Search for the biaxial strain in the (0001) plane that gives Ga2AsN (P3m1) the wanted volume per atom

Calculations with MACE-MPA-0+D3(BJ) (MACE) were used to establish which biaxial strain in the (0001) plane brings the volume per atom of Ga2AsN (P3m1) to 16.171 Å³, with a tolerance of 0.050 Å³. At -2.4, -1.2, 0, +1.2 and +2.4 %, and at no other setting, runs could be performed.

At 0 %, the initial value is 16.703 Å³.

Given that stretching a crystal usually gives it more volume, and that the value so far is too high, the next setting is -2.4 %. It gives 16.199 Å³. With this value inside the tolerance, the search is complete.